Selection of a crystal with a given minimum direct gap from crystals of space group Cm

It is to be determined which of 12 crystals of space group Cm reaches a minimum direct gap of 1.234 eV, with a tolerance of 0.100 eV. The calculations are run one candidate at a time in the unnamed plane-wave code, with r2SCAN.

From earlier calculations, the following values of mean nearest-neighbour distance are available for the candidates:

```
candidate    mean nearest-neighbour distance (Å)
AlGaIn2Se6                                2.5276
Al2Ga3InSb6                               2.6724
HfTi2Pb3O9                                2.0098
ZnCd3HgTe5                                2.7638
LaScTa2S8                                 2.4064
MgSn3O4                                   2.0427
YAlGa2O6                                  1.8892
Mg2Zn3CdO6                                1.9831
InCdAgSe3                                 2.6032
Sc2SiGeO7                                 1.7463
GaInAsP                                   2.4602
Al2AsP                                    2.3944
```

Previous calculations on crystals of space group Cm mostly show a smaller minimum direct gap for those with a larger mean nearest-neighbour distance. The search was guided accordingly. First, GaInAsP is tried, giving 0.713 eV. Since the value is too low, a smaller mean nearest-neighbour distance is looked for. Al2AsP (2.3944 Å) is chosen and gives 2.091 eV. Following a straight line through the last two results, a mean nearest-neighbour distance of about 2.4353 Å should fit. LaScTa2S8, with 2.4064 Å, is the nearest remaining and gives 1.229 eV. This crystal is therefore the one that was sought, and the search ends after three runs.